## Screening of films that contain calcium by work function

The task is to find which of 13 films that contain calcium has a work function of 3.153 eV, within 0.090 eV. The work function is calculated for one candidate at a time with PBEsol in the unnamed plane-wave code.

Earlier calculations provide the mean nearest-neighbour distance for every candidate, as given in the following table.

| candidate | crystal structure | film | mean nearest-neighbour distance (Å) |
|---|---|---|---|
| CaCo2P2(100) | I4/mmm | 3.8 Å | 2.26 |
| Ca3V3S2O7(100) | – | 8 Å, S at the surface | 1.98 |
| Ca5Co6Ni4Si10(100) | – | 10 Å, Ni at the surface | 2.37 |
| SrCaLi4(10-10) | – | 11 Å, Sr at the surface | 3.16 |
| BaSrCa2Sb2O(100) | I4mm | 7.2 Å | 2.74 |
| Ba2Sr6Ca(10-11) | – | 10 Å, Ca at the surface | 3.96 |
| Ca4As2O(100) | I4/mmm | 6.7 Å | 2.55 |
| CaVO3(100) | – | 8 Å, O at the surface | 1.92 |
| Sr2Ca2Bi2O(100) | Imm2 | 7.2 Å | 2.69 |
| Ca3V3Se2O7(100) | – | 8 Å, Se at the surface | 1.99 |
| CaGaPt(010) | Pnma | 8.8 Å | 2.65 |
| CaGa2(10-10) | P6_3/mmc | 3.8 Å | 2.65 |
| Ca2CuO3(100) | Immm | 8.1 Å | 1.99 |

Earlier results for films that contain calcium show that those with a larger mean nearest-neighbour distance mostly have a smaller work function. This trend guides the choice of candidates here.

Starting with Ca5Co6Ni4Si10(100), the result was 4.081 eV.

As the value is too high, the search moved to a larger mean nearest-neighbour distance, choosing SrCaLi4(10-10) (3.16 Å). The calculation gave 2.590 eV.

The straight line through the two latest results met the target at a mean nearest-neighbour distance of about 2.86 Å, and BaSrCa2Sb2O(100), at 2.74 Å, was the nearest candidate left. It gave 3.191 eV.

The result matches the target of 3.153 eV, so this is the crystal that was looked for. The search took three runs.